Calculations with VASP at the PBE level were carried out candidate by candidate to find which of 13 films with (100) faces that contain silver has a density of states near the Fermi level of 0.734 states/eV per atom within 0.030 states/eV per atom. The mean nearest-neighbour distance of each candidate is known from earlier calculations and is listed in the following table.

```
candidate       crystal structure                     film  mean nearest-neighbour distance (Å)
Ti5Al9Ag6(100)                  –  10 Å, Ag at the surface                               2.7273
CdAg2(100)                   Immm                    9.1 Å                               2.8950
AlCoAg(100)                  I4mm                    5.8 Å                               2.4695
MgAgSb(100)                P4/nmm                    8.9 Å                               2.8373
TiAgPd2(100)                 Pmmn                    6.9 Å                               2.6863
Zr2Al3Ag3(100)                  –   8 Å, Ag at the surface                               2.8117
Cu2AgSn(100)                 Ama2                    4.4 Å                               2.6528
Ga2InAg3(100)                   –   7 Å, Ga at the surface                               2.9345
InAg3(100)                   C2/m                   15.1 Å                               2.9216
Ti5Cu3Ag2(100)                  –   8 Å, Ag at the surface                               2.6504
Al2InAg3(100)                   –   7 Å, Al at the surface                               2.8575
Al3Ag(100)                      –  10 Å, Al at the surface                               2.7871
ScAg2(100)                 I4/mmm                    5.4 Å                               2.8912
```

Since earlier results for films with (100) faces that contain silver show that a larger mean nearest-neighbour distance mostly goes with a lower density of states near the Fermi level, the candidates are chosen with this in mind.

A first calculation for MgAgSb(100) gives 0.184 states/eV per atom. Since the result falls short of the target, we moved to a smaller mean nearest-neighbour distance and calculated Ti5Cu3Ag2(100) (2.6504 Å), obtaining 1.095 states/eV per atom. On a linear estimate from the two most recent results, the target corresponds to a mean nearest-neighbour distance near 2.7245 Å. The closest remaining candidate is Ti5Al9Ag6(100), at 2.7273 Å. Its result is 0.754 states/eV per atom. With this result, the search has found the crystal it was looking for, after three runs.